Target: a minimum direct gap of 2.781 eV (within 0.010 eV) for Si2Ge3SnN8 (Pm). The biaxial strain in the (001) plane is varied and each setting is calculated with r2SCAN in VASP. The entries for this crystal cover 0, +1.2, +2.4 and +3.6 % and no other settings.

The first run, at +3.6 %, gives 2.484 eV.

Because the first run, at the end of the range, gave too low a value, all remaining candidates lie on one side. The next is +1.2 %, with a result of 2.751 eV.

Since the last step fell short in the right direction, the search moves on to 0 %. The result is 2.783 eV.

This value is close enough to 2.781 eV, so no further runs are needed. Total: three runs.